### Matching a required effective hole mass among crystals of four elements

Which of 12 crystals of four elements has an effective hole mass of 0.625 mₑ, within 0.040 mₑ? The effective hole mass is calculated with PBEsol in Quantum ESPRESSO, one candidate at a time. Earlier calculations give the band gap of each candidate:

```
candidate   structure  band gap (eV)
Al3Ga2B3N8         Pm           3.52
Al2Ga2Sb3P      P-4m2           0.44
Zn3HgPbS5         R3m           0.57
ZrTiGe2O6        I4mm           1.51
ZrSi2GeO8        P3m1           4.39
Sr2HfTiO6        P4/m           2.47
MgAgHBr2         Pmmm           1.90
LiZnAgS2        I-4m2           0.49
Al3Ga2P4N          Cm           1.03
ScAlIn2N4        P3m1           0.97
AuAsP2Se7          C2           0.42
La2CuAgSe4       Pma2           0.94
```

Earlier results for crystals of four elements show that those with a larger band gap mostly have a larger effective hole mass. This guides the choice among the candidates. The first candidate is Al2Ga2Sb3P, with an effective hole mass of 0.131 mₑ. The result is too low. A crystal with a larger band gap follows, MgAgHBr2 at 1.90 eV, and gives 0.899 mₑ. A straight line through the last two results puts the target at a band gap of about 1.38 eV. Of the crystals left, ZrTiGe2O6 comes nearest (1.51 eV) and gives 0.642 mₑ. This crystal meets the target of 0.625 mₑ within the tolerance and is the one that was looked for.